The question is which of 16 crystals of four elements reaches a band gap of 0.585 eV, to within 0.100 eV. Each candidate is calculated in turn using PBEsol in SIESTA 5.4.2. The following table gives the known mean atomic mass of each candidate.

\begin{tabular}{lr}
\hline
candidate & mean atomic mass (u) \\
\hline
LiInTeSe (P3m1) & 82.1 \\
Sr2FeMoSe6 (Fm-3m) & 80.1 \\
MgZnCd2O4 (Amm2) & 47.3 \\
AlGaInSb3 (P3m1) & 96.1 \\
KNaNb2Se6 (Pmm2) & 72.2 \\
Cd2GeSnP4 (Fmm2) & 67.5 \\
Cd2SnPb2S5 (R3m) & 91.8 \\
Ba2CaMoO6 (I4/m) & 50.7 \\
CsZrCuN2 (P-4m2) & 63.1 \\
LuScB2O6 (R-3) & 33.8 \\
HfSi2Ge3N8 (C2) & 40.3 \\
Mg3Cd2Se2S3 (R3m) & 55.2 \\
CdCoSb2S2 (Pm) & 79.8 \\
PdPt3TeS3 (Pm) & 114.4 \\
KLiNb2O6 (R3) & 32.8 \\
AlIn2SbP2 (Imm2) & 73.4 \\
\hline
\end{tabular}

Among crystals of four elements, a higher mean atomic mass has mostly come with a smaller band gap in earlier results. The search used this to decide which candidate to try.

1. For the first candidate, Mg3Cd2Se2S3, the result is 1.819 eV.
2. This is too high, so a crystal with a higher mean atomic mass is next: CdCoSb2S2, whose mean atomic mass is 79.8 u. It gives 0.000 eV.
3. The last two results give a linear estimate of about 71.9 u for the mean atomic mass. Among the candidates left, KNaNb2Se6 is closest with 72.2 u, and its result is 0.000 eV.
4. This is too low, so a crystal with a lower mean atomic mass is next: CsZrCuN2, whose mean atomic mass is 63.1 u. It gives 0.548 eV.

The search stopped here, since this crystal gives the required value within the tolerance.